We seek the pressure at which Mg2Si (P4/nmm) attains a volume per atom of 18.23 Å³, within 0.20 Å³, using PBEsol calculations in the unnamed plane-wave code. Calculations are, however, available only at -2, -1, 0, 0.3, 0.7, 1.5, 3, 5, 7.5 and 10 GPa, so the answer must be drawn from these settings alone.

The calculation at 0 GPa returns 19.74 Å³. It is known that pressure lowers the volume per atom. As the result obtained so far is too high, the search moves accordingly to 0.7 GPa, where the value is 19.50 Å³. Drawing a straight line through the two most recent results, one expects the target at roughly 4.40 GPa. At 5 GPa, the nearest available setting, the value is 18.26 Å³. The target of 18.23 Å³ is thereby met to within the tolerance, and the search stops here.